Screening crystals of space group R32 for a wanted maximum zone-centre phonon frequency without LO shift

The question is which of 10 crystals of space group R32 has a maximum zone-centre phonon frequency without LO shift of 693.0 cm⁻¹, within 10.0 cm⁻¹. The maximum zone-centre phonon frequency without LO shift is calculated for one candidate at a time with MACE-MPA-0 in MACE. The volume per atom values below come from earlier calculations, one for each candidate.

```
candidate  volume per atom (Å³)
SrSc2SnO6                13.445
Ta2CuAgO6                11.915
YScAl2O6                 10.031
LuSc2TiO6                12.022
BaZrGa2O6                12.119
NaP2HO6                   7.546
CaTiRu2O6                11.055
BaAl2RuO6                11.505
SrSnBi2O6                17.507
Ta3Nb3Sn2                18.702
```

Among crystals of space group R32, the earlier results show a trend: a larger volume per atom mostly comes with a lower maximum zone-centre phonon frequency without LO shift. This tells us where to look.

For the first calculation I took Ta2CuAgO6. The result is 850.3 cm⁻¹. That is too high, so the next candidate should have a larger volume per atom: SrSc2SnO6, with 13.445 Å³. It gives 703.0 cm⁻¹. With this result the crystal counts as a match for 693.0 cm⁻¹, and no further candidates need to be checked.